The search determines the share of Ni replaced by Co at which the lattice parameter c of Ni3Sn2S2 (R-3m) reaches 13.194 Å to within 0.005 Å, using PET-OMat-S calculations in UPET. The computed data cover only the settings 0, 33.3, 66.7 and 100 %.

Run one, at 66.7 %, gives 13.164 Å.

As the value is too low and the trend unknown, a second run at 33.3 % yields 13.195 Å.

The target of 13.194 Å is thus met within the tolerance.

The exact target of 13.194 Å corresponds, by interpolation, to about 34.4 %.